A band gap of 4.84 eV, to within 0.05 eV, is the aim of a search among 13 crystals of space group Cm. Candidates are calculated one at a time with LDA in GPAW. The crystal structures had been relaxed beforehand with PBE+D3(BJ).

Values of the mean atomic mass are known for all candidates and are summarised below.

\begin{tabular}{lr}
\hline
candidate & mean atomic mass (u) \\
\hline
WMo4S10 & 59.2 \\
MgZn2Si3N6 & 26.9 \\
Mo3Se2S4 & 63.8 \\
NbWSeS3 & 75.3 \\
WMoSe2S2 & 83.6 \\
As3P & 63.9 \\
InSbTe2Se & 114.2 \\
Ga5InTe6 & 102.4 \\
ScInTe3 & 108.5 \\
AlGaIn4Se3S3 & 74.1 \\
AsPH8F2 & 12.7 \\
In6TeSe2S3 & 89.2 \\
As4P3Br3 & 63.2 \\
\hline
\end{tabular}

The choice is guided by earlier results for crystals of space group Cm, in which those with a higher mean atomic mass mostly have a smaller band gap.

As the first candidate, As3P is calculated, and its band gap comes out as 0.00 eV.

The result falls short of the target, and a candidate with a lower mean atomic mass is therefore chosen, namely MgZn2Si3N6 (26.9 u). It yields 1.03 eV.

Too low a value is obtained, so the search moves to a lower mean atomic mass. For AsPH8F2, with 12.7 u, the result is 4.86 eV.

The target value of 4.84 eV is reached with this crystal, after three runs in total.